For In8Sb7As (Fmm2), we search for the share of In replaced by Al at which the band gap equals 1.385 eV within 0.070 eV. All runs use PBEsol0 in VASP 6.6.1. Before these calculations, PBEsol relaxes the crystal structures. Only 0, 25, 50, 87.5 and 100 % are available as settings for the runs.

The first run, at 100 %, gives 2.379 eV. The run at the extreme setting returns a value above the target. This leaves settings on one side only, and the next candidate there is 87.5 %. It yields 2.358 eV. The direction is right, the step too small. At 50 %, further on, we obtain 1.816 eV. The last two runs, joined by a straight line, reach the target near 20 %. The run at 25 %, the nearest setting, returns 1.370 eV. With this run the target 1.385 eV is met within the tolerance. The search is complete after four runs.